The question is which of 10 films that contain aluminium has a work function of 3.053 eV, to within 0.050 eV. The work function is calculated for one candidate at a time with r2SCAN+D3(BJ) in the unnamed plane-wave code.

Values of mean nearest-neighbour distance already calculated for the candidates:

```
candidate        crystal structure                    film  mean nearest-neighbour distance (Å)
TiAlCu2(110)               Heusler                   6.3 Å                                 2.55
Ti2AlO5(001)                  Cmcm                  14.5 Å                                 1.85
Zn2Al7(10-10)                P-31m                   4.2 Å                                 2.77
HfAl2(10-10)              P6_3/mmc                   4.5 Å                                 2.70
TaAlSi(001)                      –  8 Å, Al at the surface                                 2.66
Sc4AlGaN6(010)                C2/m                   4.6 Å                                 2.09
Ti4Al5Ag(110)               P4/mmm                   6.0 Å                                 2.76
Hf2AlPt2Sb(110)              I-42d                   8.8 Å                                 2.60
LiAl(110)                    Fd-3m                  11.2 Å                                 2.69
ZrAl3(100)                  I4/mmm                  10.0 Å                                 2.81
```

For films that contain aluminium, earlier data show a larger work function mostly accompanying a larger mean nearest-neighbour distance. That trend informs which candidate comes next. Starting with Ti4Al5Ag(110): 4.180 eV. Above target, hence a candidate with a smaller mean nearest-neighbour distance: Sc4AlGaN6(010), with 2.09 Å, giving 3.051 eV. That matches the target of 3.053 eV. Search closed after two runs.